# Searching films with (111) faces for a target work function

We now ask which of 12 films with (111) faces has a work function of 4.823 eV, within 0.050 eV, calculating the work function for one candidate at a time with PBE in VASP.

The table below gives the mean nearest-neighbour distance of every candidate, taken from earlier calculations.

| candidate | crystal structure | film | mean nearest-neighbour distance (Å) |
|---|---|---|---|
| Co(111) | fcc | 12.2 Å | 2.44 |
| InNi3(111) | Cu3Au type | 6.5 Å | 2.55 |
| Cu2Pt3(111) | – | 12 Å, Cu at the surface | 2.66 |
| Ti4Ta2Ni3(111) | – | 10 Å, Ta at the surface | 2.51 |
| AuBi2(111) | fluorite | 12.3 Å | 3.05 |
| GaNi3(111) | Cu3Au type | 4.1 Å | 2.46 |
| Ni3Si(111) | Cu3Au type | 8.1 Å | 2.45 |
| In2Au7(111) | – | 9 Å, In at the surface | 2.82 |
| CuAu(111) | – | 8 Å, Au at the surface | 2.55 |
| Au(111) | fcc | 21.6 Å | 2.94 |
| NiCu2(111) | fluorite | 15.9 Å | 2.36 |
| Co3Ru2(111) | – | 10 Å, Ru at the surface | 2.44 |

Within films with (111) faces, earlier results show that a smaller work function is mostly found together with a larger mean nearest-neighbour distance, and we let this guide the choice.

We start with Co(111), whose work function comes out as 4.977 eV. As the last result is too high, we pick Ti4Ta2Ni3(111), whose mean nearest-neighbour distance of 2.51 Å is larger, and find 3.491 eV. If we draw a straight line through the last two results, the target falls at a mean nearest-neighbour distance of roughly 2.45 Å. The closest remaining candidate is Ni3Si(111), at 2.45 Å, which yields 4.959 eV. A straight line through the last two results puts the target at a mean nearest-neighbour distance of about 2.46 Å. Of the crystals left, GaNi3(111) comes nearest, with 2.46 Å, and it gives 4.821 eV. Since this is within the tolerance of the target, this crystal is the one we were looking for.